Tuning the volume per atom of Na2CuF4 (P2_1/c) by strain along [010] under uniaxial stress

Target: a volume per atom of 13.082 Å³ (within 0.007 Å³) for Na2CuF4 (P2_1/c). The strain along [010] under uniaxial stress is varied and each setting is calculated with PBE in GPAW. The answer is limited to the computed settings, which are 0, +1, +2 and +3 %.

A first calculation at 0 % yields 12.954 Å³. The current result is too low, and stretching a crystal usually gives it more volume. The search therefore moves to +1 %. This gives 12.996 Å³. By linear estimate from the last two runs, the target lies near +3.0 %. The run at +3 %, the closest setting available, gives 13.085 Å³. This value is close enough to 13.082 Å³, so no further runs are needed. Total: three runs.